Finding a target band gap among crystals that contain aluminium

Starting from 10 crystals that contain aluminium, candidates were calculated one by one with PBE in CP2K to find one with a band gap of 1.58 eV, within 0.06 eV. Relaxed structures were taken from prior PBEsol calculations. The mean atomic mass of every candidate was already known and is listed below.

| candidate | mean atomic mass (u) |
|---|---|
| Ga3AlAs4 (R3m) | 67.0 |
| AlGa4Sb5 (I-4) | 91.5 |
| Sc6Al4GaInN12 (P-1) | 30.4 |
| NbAlCoNi (Pmmm) | 59.4 |
| GaAlP2 (Pmm2) | 39.7 |
| ScZrHf3AlN2 (P3m1) | 90.8 |
| Sc6Al3GaB2N12 (P31m) | 25.4 |
| Al2CuAg (P3m1) | 56.3 |
| GaAlP2 (R3m) | 39.7 |
| AlSbAsN (P3m1) | 59.4 |

In earlier results for crystals that contain aluminium, those with a higher mean atomic mass mostly had a smaller band gap, and this trend guided the search. First, AlGa4Sb5 was calculated, giving 0.38 eV. To raise the value, a lower mean atomic mass was needed. NbAlCoNi, with a mean atomic mass of 59.4 u, came next and gave 0.00 eV. The result for NbAlCoNi moved away from the target, against the rule of thumb, so the mean atomic mass was not all that mattered. The search continued. To raise the value, a lower mean atomic mass was needed. Sc6Al3GaB2N12, with a mean atomic mass of 25.4 u, came next and gave 2.26 eV. The result was above the target, and the next candidate was chosen with a higher mean atomic mass. This was GaAlP2 (R3m) (39.7 u), which gave 1.62 eV. This crystal met the target of 1.58 eV and was therefore the one sought.